The biaxial strain in the (001) plane at which CoAsP (P2_1) reaches a given minimum direct gap

The question here is what biaxial strain in the (001) plane brings the minimum direct gap of CoAsP (P2_1) to 0.431 eV, within 0.005 eV. Runs with PBE in GPAW are used to find it. The settings covered by the runs are -3.6, -2.4, -1.2 and 0 %. No other settings can be checked with this data.

At 0 %, the first calculation gives 0.387 eV.

The search started at one end of the available settings. That first value is too low, so the remaining candidates all lie on one side, and -2.4 % comes next. Its result is 0.471 eV.

A linear estimate from the last two runs gives about -1.3 %. The next run is therefore at -1.2 %, the nearest available setting, and the result is 0.433 eV.

That lies close enough to the target of 0.431 eV, so no further runs are needed.